Biaxial strain in the (100) plane as a means of setting the density of ZrHfGe2O8 (I-4)

This entry records the search for the biaxial strain in the (100) plane at which the density of ZrHfGe2O8 (I-4) reaches 7.103 g/cm³, within 0.010 g/cm³. Each run is a PBE calculation performed in GPAW 26.7.0. Calculations are available only at the following settings: -1, 0, +1 and +2 %.

At +1 %, the initial calculation yields 6.932 g/cm³. So far the result is too low. It is known that stretching a crystal usually lowers its density. The search therefore moves to −1 %, which yields 7.106 g/cm³. This is close enough to the target of 7.103 g/cm³ to satisfy the tolerance. The search therefore ends, having required two runs.